Among 13 crystals that contain selenium, a crystal with a formation energy of −0.80 eV/atom (tolerance 0.03 eV/atom) is sought. Each candidate is calculated separately with LDA in CP2K 2026.2.

The following table gives the mean atomic mass of every candidate, which is available in advance.

\begin{tabular}{lrr}
\hline
candidate & structure & mean atomic mass (u) \\
\hline
ZnCdSeS & P3m1 & 72.2 \\
MgAl2Se2S2 & R-3m & 42.9 \\
Zn2SeS & I-42d & 60.4 \\
BiSbSe3 & Cm & 113.5 \\
HgSe3N & C2/m & 90.3 \\
MgHgSe2 & P-4m2 & 95.7 \\
Al4Se3S & P3m1 & 47.1 \\
Zn3Al3SbAs2Se3 & Cm & 65.5 \\
Bi2Sb6Te6Se5S & Pm & 117.1 \\
Ge2SnSe3 & Cm & 83.5 \\
Hg5Se2S3 & R3m & 125.7 \\
Hg5TeSe4 & I-4m2 & 144.6 \\
MgZnSeS & Cc & 50.2 \\
\hline
\end{tabular}

For crystals that contain selenium, earlier results indicate that mean atomic mass and formation energy mostly rise together: a higher mean atomic mass goes with a higher formation energy. This relation is used to select candidates.

Starting with Bi2Sb6Te6Se5S, the calculation yields a formation energy of −0.19 eV/atom. Since the value exceeds the target, the search moves to a lower mean atomic mass. ZnCdSeS, at 72.2 u, gives −0.68 eV/atom. From a linear estimate, the target corresponds to a mean atomic mass near 61.2 u. Zn2SeS, with 60.4 u, is the nearest remaining choice and gives −0.81 eV/atom. This is the crystal that was looked for. No further candidates are examined.